Matching a target volume per atom within crystals that contain oxygen

One candidate at a time, PBEsol runs in SIESTA 5.4.2 look for a crystal among 13 crystals that contain oxygen with a volume per atom of 12.6 Å³, within 0.2 Å³.

Each candidate's mean atomic mass is known beforehand and listed below.

| candidate | structure | mean atomic mass (u) |
|---|---|---|
| InAgO2 | P6_3/mmc | 63.7 |
| ScAlO3 | R-3c | 24.0 |
| ZnCdSiO4 | Pmc2_1 | 38.6 |
| Ti4FeCoO8 | F-43m | 31.0 |
| BiPO4 | Cmcm | 50.7 |
| LiNbO3 | R3c | 29.6 |
| NaHfTiBiO6 | F-43m | 55.4 |
| LiSbO3 | R-3 | 35.3 |
| TaInO4 | P2/c | 60.0 |
| BaSrZnWO6 | F-43m | 57.0 |
| Na2NbAuO4 | P-6m2 | 50.0 |
| BaPbO3 | Imma | 78.5 |
| Ba3Sc2O6 | I4/mmm | 54.4 |

The choice is guided by earlier results for crystals that contain oxygen: a higher mean atomic mass has mostly come with a larger volume per atom.

The first candidate, LiNbO3, gives 10.6 Å³. The result is too low. Next comes ZnCdSiO4, whose mean atomic mass is higher (38.6 u). It gives 10.0 Å³. ZnCdSiO4 breaks the rule of thumb and moves away from the target. Since mean atomic mass is not all that counts, the search goes on. To go up, the next choice is NaHfTiBiO6, whose mean atomic mass of 55.4 u is higher. It gives 12.5 Å³. This crystal fits the target, so the search stops here.